# Finding the pressure at which SiO2 (P3_221) reaches a target volume per atom

We look for the pressure at which SiO2 (P3_221) has a volume per atom of 11.911 Å³. A difference of 0.080 Å³ is allowed. The runs use PBEsol in VASP. We can only run the calculation at 0, 1.5, 3 and 6 GPa. No other settings are available.

Our first calculation is at 0 GPa. It yields 12.898 Å³. From physics we know that pressure lowers the volume per atom. The current value is too high, so we move to 1.5 GPa. The result is 12.357 Å³. A straight line through the last two runs reaches the target at about 2.7 GPa. The nearest available setting is 3 GPa. It gives 11.926 Å³. This meets the target. The search is over after three runs.

Each run is shown below, in the order in which it was made.

| pressure (GPa) | volume per atom (Å³) |
|---|---|
| 0 | 12.898 |
| 1.5 | 12.357 |
| 3 | 11.926 |